Which of 10 crystals that contain indium has a minimum direct gap of 3.29 eV, within 0.08 eV? To answer this, the minimum direct gap is calculated for one candidate at a time with revPBE+D3(BJ) in CP2K.

Known values of mean atomic mass for the candidates are as follows.

| candidate | mean atomic mass (u) |
|---|---|
| AlGa2InO6 (R3) | 37.7 |
| ZnIn2O4 (spinel) | 51.3 |
| AlInS3 (P6_3/mmc) | 47.6 |
| K2InAgCl6 (Fm-3m) | 51.4 |
| GaIn3P4 (P-43m) | 67.3 |
| Al2GaInO6 (R3) | 33.5 |
| In2Ge2O7 (Fd-3m) | 44.3 |
| AlInS3 (Cm) | 47.6 |
| InCuTe2 (I-42d) | 108.4 |
| Ga4InAs3P2 (R3m) | 68.0 |

In earlier results for crystals that contain indium, a smaller minimum direct gap was mostly found where the mean atomic mass was higher. This relation, limited to crystals that contain indium, is used to select candidates.

Beginning with AlGa2InO6, the result is 2.64 eV. That falls short, so the next candidate is Al2GaInO6, with a lower mean atomic mass of 33.5 u. The calculation gives 3.29 eV. The search therefore ends here, after two runs, with this crystal as the answer.